The target is a minimum direct gap of 3.392 eV, with a tolerance of 0.200 eV. We compute candidates from 16 crystals that contain silicon one after the other, using PBE in GPAW 26.7.0. Before these calculations, we relax the crystal structures with PBEsol.

The mean atomic mass is already known for every candidate. The table lists it:

```
candidate  structure  mean atomic mass (u)
Si5GeC6         P3m1                 23.76
Si3CO8          P3m1                 18.69
Zr3SiO8         Cmmm                 35.81
Si3PbO8           C2                 34.95
ZnSiO3           R-3                 28.29
Si10Ge5Pb         P1                 53.20
ZrSiO4            P2                 30.55
LuYSi2O7          C2                 39.28
ZrSi3O8         P2/m                 25.29
Os2Si3         P-4c2                 92.94
HfSiO4        I4_1md                 45.10
SiC         wurtzite                 20.05
ZrSiO4        P2_1/c                 30.55
ZrHfSi2O8      P-4m2                 37.82
HfSi2N4       P2_1/m                 41.53
Si3GeO8           P3                 23.74
```

Among crystals that contain silicon, a higher mean atomic mass has mostly gone together with a smaller minimum direct gap in earlier results, and the search makes use of this.

We start with LuYSi2O7. The calculation gives 4.897 eV. The result lies above the target. We move to a higher mean atomic mass and choose Si10Ge5Pb (53.20 u), which yields 0.384 eV. Drawing a straight line through the last two results, we expect the target at a mean atomic mass of about 43.92 u. The nearest candidate left is HfSiO4 (45.10 u), which yields 3.396 eV. That is within the tolerance, so the search has found its crystal.